An elastic constant C33 of 60.2 GPa, within 10.0 GPa, is looked for among 11 crystals that contain silver. Candidates are calculated singly with MACE-MPA-0+D3(BJ) in MACE 0.3.16. For reference, formation energy is listed below for all candidates, taken from calculations made earlier.

| candidate | structure | formation energy (eV/atom) |
|---|---|---|
| La2Ag2Ge3O10 | I4/mmm | −2.0982 |
| AlGaAg2O4 | R-3m | −1.7711 |
| InAgSe2 | P-4m2 | −0.3753 |
| TaAg3Sb2O9 | P-3m1 | −1.4389 |
| AlAgSe2 | I-42d | −0.5882 |
| AlInAg2O4 | P-6m2 | −1.5899 |
| AgBiSbI | R3m | −0.1968 |
| In2CuAgS4 | P-4m2 | −0.5108 |
| Na3AgO2 | R-3m | −0.9538 |
| Cs3AgO | P6_3/mmc | −0.6751 |
| NbAg3Te3Se | R3m | −0.1789 |

Earlier results for crystals that contain silver show that those with a higher formation energy mostly have a lower elastic constant C33. This was used to guide the choice of candidates.

A first calculation for TaAg3Sb2O9 yields 256.2 GPa.

With the result above the target, AlAgSe2 is calculated next, as its formation energy of −0.5882 eV/atom is higher. This yields 60.5 GPa.

This crystal matches the target of 60.2 GPa within the tolerance and is taken as the result of the search.